Search over pressure for a wanted density of AlIn4P5 (Imm2)

This workflow looks for the pressure that brings the density of AlIn4P5 (Imm2) to 4.56 g/cm³, allowing a deviation of 0.02 g/cm³, and answers the question with PBEsol calculations in CP2K 2026.2. The available settings are 0, 2, 4, 6 and 8 GPa, and runs at any other setting are not possible.

The initial run is made at 0 GPa and returns 4.32 g/cm³. It is known that pressure raises the density. With the value so far too low, the workflow continues on the side this indicates and calculates 4 GPa, which yields 4.55 g/cm³. The result is within the tolerance, so the workflow accepts it and stops the search.